The aim is to find the thickness of a film with (110) faces at which the ionisation energy of BN (zinc blende) reaches 7.568 eV, within 0.008 eV. This is determined by calculations with HSE06 in VASP 6.6.1. The geometries were taken from an earlier relaxation with PBEsol. No settings other than 5.1, 6.4, 7.6 and 8.9 Å are accessible in the calculations.

The first setting tested was 5.1 Å, giving 7.412 eV.

A value that was too low was obtained with the first run, which used an extreme setting. Settings on one side only are left to be tried. 7.6 Å was run next and yielded 7.503 eV.

This moved towards the target without reaching it. Continuing in the same direction, 8.9 Å gave 7.571 eV.

This is within the tolerance of the target, and the search was ended after three runs.